For Mg4Zn3O7 (Imm2), the aim is to locate the biaxial strain in the (010) plane at which the band gap equals 1.863 eV within 0.010 eV. The runs below were done with AM05 in SIESTA 5.4.2. Structural relaxation was done separately, with PBE, prior to the calculations reported here. For this question the available runs cover 0, +1, +2 and +3 % only.

Starting at 0 %, the calculation gives 2.158 eV. Too high at the extreme setting, so the next run moves inward. At +2 % the result is 1.950 eV. A straight line through the last two runs reaches the target at about +2.8 %. The nearest available setting is +3 %, which gives 1.859 eV. This result lies within the tolerance, and the search ends.

Below, the same runs are set out one per row, following the order in which they were made.

```
strain (%)  band gap (eV)
0                   2.158
2                   1.950
3                   1.859
```